Ge4TeSe2S (Pm): setting the minimum direct gap through the choice of biaxial strain in the (001) plane

To find the biaxial strain in the (001) plane at which Ge4TeSe2S (Pm) has a minimum direct gap of 0.767 eV (within 0.006 eV), I ran a series of rev-vdW-DF2 calculations in VASP. No settings other than -1, 0, +1 and +2 % can be used for the runs.

At −1 %, the calculation gives 0.651 eV. Since the starting point was an extreme setting and the result was too low, the search can only move in one direction. The next candidate is +1 %, and it yields 0.741 eV. A straight line through the last two runs reaches the target at about +1.6 %. The nearest available setting is +2 %, which gave 0.771 eV. This agrees with 0.767 eV within the tolerance, so no further runs are needed.